The aim of this part of the work was to locate the strain along [0001] under uniaxial stress for which the minimum optical phonon frequency of Cu2Au (CdI2 type) equals 82 cm⁻¹ within a tolerance of 1 cm⁻¹. The calculations were carried out with EAM in LAMMPS 22 Jul 2025. Since runs are possible only at -3, -2, -1 and 0 %, the answer is restricted to these values.

At −3 %, the initial run gives 89 cm⁻¹. With the first run at the edge of the range giving too high a value, the search could continue in one direction only, and the run at −2 % then gave 86 cm⁻¹.

A straight line through the last two results reaches the target at about −0.7 %. The nearest available setting is −1 %, which gives 82 cm⁻¹. The result is thus within the tolerance, and the search concluded after three runs in total.